### Matching a wanted band gap within crystals of three elements

Among 15 crystals of three elements, we look for one with a band gap of 2.7 eV, within 0.2 eV. Each candidate is calculated in turn with G0W0@PBE in VASP. A relaxation with PBEsol preceded these calculations and fixed the structures.

The mean atomic mass of each candidate is already known and listed below.

```
candidate,structure,mean atomic mass (u)
ZrPtSn,half-Heusler,135
Mg3ZnO4,Cmmm,25
CaSb2O6,P-31m,42
TiGeO3,P4mm,34
CaTiO3,P4mm,27
HfCoBi,half-Heusler,149
Zr3HfO8,P-42m,48
NaSbS2,R-3m,52
K4HgAs2,R-3m,72
ScBiO3,P3m1,60
LiMgSb,half-Heusler,51
K2PdSe2,Immm,69
KNO2,Cm,21
Al5InN6,P3m1,28
ZnBeTe2,P3m1,82
```

Among crystals of three elements, a higher mean atomic mass has mostly gone with a smaller band gap in earlier results, and the search uses this.

1. First comes KNO2, whose band gap is 6.8 eV.
2. Too high. The next candidate should have a higher mean atomic mass, so we take ZnBeTe2 (82 u). Its result is 2.6 eV.

ZnBeTe2 reaches 2.6 eV, which meets the target of 2.7 eV. This took two runs in total.